Locating the biaxial strain in the (001) plane that yields a desired strain normal to the plane for SnSe (rock salt)

The aim is a strain normal to the plane of 0.33 % (tolerance 0.04 %) for SnSe (rock salt), to be reached by varying the biaxial strain in the (001) plane. Calculations use PET-OMat-S in UPET 0.3.1. Only the settings -2, -1, +1 and +2 % are admissible for the calculations.

The first run, at -1 %, gives 0.20 %.

-2 % is chosen next because the value is too low and a crystal that is stretched in a plane usually gets thinner across it. This run gives 0.40 %.

Between the neighbouring settings -2 % and -1 %, the results enclose the target of 0.33 % without either falling inside the tolerance. The best available value is 0.40 %, obtained with -2 %. Interpolating linearly, the target would be reached at about -1.6 %.